### Screening crystals that contain oxygen for a given band gap

This section looks for a band gap of 4.94 eV, within 0.20 eV, among 12 crystals that contain oxygen. We compute the band gap of each candidate separately, with PBE+rVV10L+U in VASP. These calculations start from structures relaxed beforehand with PBEsol. The known mean atomic mass of the candidates is as follows.

```
candidate                  mean atomic mass (u)
NbCrO4 (I4_1md)                            34.8
TaCrO4 (I4_1md)                            49.5
RuSbO3 (P4mm)                              54.2
TaNbCr2O8 (Imm2)                           42.2
VPb2BiO6 (P4/mmm)                          77.0
TiSbO3 (P4mm)                              43.5
BaZrO3 (cubic perovskite)                  55.3
FeSbO3 (P4mm)                              45.1
MnNiO3 (R-3)                               32.3
Cr2CuAgO4 (C2/m)                           42.4
ZrSi3O8 (C2)                               25.3
HfSi3O8 (C2)                               32.6
```

The choice follows a trend seen in earlier results for crystals that contain oxygen. Those with a higher mean atomic mass mostly have a smaller band gap.

1. FeSbO3 is calculated first. It gives 0.76 eV.
2. The result is too low. We turn to a lower mean atomic mass and choose ZrSi3O8 (25.3 u). It yields 5.12 eV.

The crystal matches the target within the tolerance. The search ends.